Goal: a longitudinal speed of sound of 4.945 km/s, with a tolerance of 0.040 km/s. Candidates: 9 crystals that contain iron. Method: EAM in LAMMPS, one crystal per run.

For each candidate, earlier calculations have already given the volume per atom:

| candidate | structure | volume per atom (Å³) |
|---|---|---|
| FeCo4 | I4/mmm | 11.236 |
| Fe3CoNiPd | Amm2 | 12.123 |
| Fe5Co4Ni | P4/mmm | 11.404 |
| Fe2CoNi4Pd | P4/mmm | 11.706 |
| Ta3Fe | Fm-3m | 15.774 |
| FeCoNi2 | Pmm2 | 11.149 |
| FeNiCu5Pt | Amm2 | 11.684 |
| Zr2FeAu3 | R-3m | 18.098 |
| FeNi6Pt | Cmcm | 11.125 |

Earlier results for crystals that contain iron show that a larger volume per atom mostly goes with a lower longitudinal speed of sound. This guides the choice.

FeCoNi2 comes first, with a longitudinal speed of sound of 5.324 km/s. The last result is above the target, so the search moves to a larger volume per atom. Fe3CoNiPd, with 12.123 Å³, gives 4.795 km/s. Joining the last two results by a straight line points to a volume per atom of roughly 11.847 Å³. Fe2CoNi4Pd lies nearest with 11.706 Å³ and yields 5.012 km/s. No match was found. Given the rule that guided the search and the values found so far, the volume per atom of the wanted crystal should fall between 11.706 Å³ and 12.123 Å³. Every untried candidate lies outside that range. The nearest value came from Fe2CoNi4Pd, at 5.012 km/s.